Among 17 crystals of space group R-3m, one with an entropy at 298 K of 50.6 J/(K·mol of atoms), within 1.0 J/(K·mol of atoms), was sought. Each candidate was calculated in turn with PBEsol in VASP. Each candidate's mean atomic mass was known beforehand, as listed here.

| candidate | mean atomic mass (u) |
|---|---|
| NaScS2 | 33.02 |
| TaV2B6 | 38.63 |
| Li3Ga2 | 32.05 |
| NaInSe2 | 73.94 |
| LuY2B6 | 46.40 |
| HfV2B6 | 38.36 |
| ZnGeN2 | 41.51 |
| Hf2VB6 | 52.53 |
| Ba2PI | 108.13 |
| YTlSe2 | 112.81 |
| TlBiSe2 | 142.83 |
| ZrTa2B6 | 57.55 |
| K4ZnP2 | 40.53 |
| Sr2NCl | 56.17 |
| NbMo2B6 | 38.85 |
| CdGeN2 | 53.26 |
| LiCoSe2 | 55.95 |

Candidates were chosen using a trend seen in earlier results for crystals of space group R-3m, where a higher mean atomic mass mostly came with a higher entropy at 298 K.

1. NaScS2 was taken as the first candidate. Its entropy at 298 K was 27.5 J/(K·mol of atoms).
2. The result was below the target, and the next candidate was chosen with a higher mean atomic mass. This was NaInSe2 (73.94 u), which gave 39.8 J/(K·mol of atoms).
3. A linear estimate from the last two results placed the target near a mean atomic mass of 109.87 u. The closest remaining candidate was Ba2PI, at 108.13 u, which gave 46.8 J/(K·mol of atoms).
4. This was too low, so a crystal with a higher mean atomic mass came next: YTlSe2, with a mean atomic mass of 112.81 u. It gave 45.1 J/(K·mol of atoms).
5. Contrary to the rule of thumb, YTlSe2 took the value further from the target. The mean atomic mass alone did not decide the outcome, and the search went on. Being too low, this pointed to a crystal with a higher mean atomic mass. The choice was TlBiSe2, with 142.83 u, and it gave 50.9 J/(K·mol of atoms).

The search ended here, since this crystal was the one being looked for.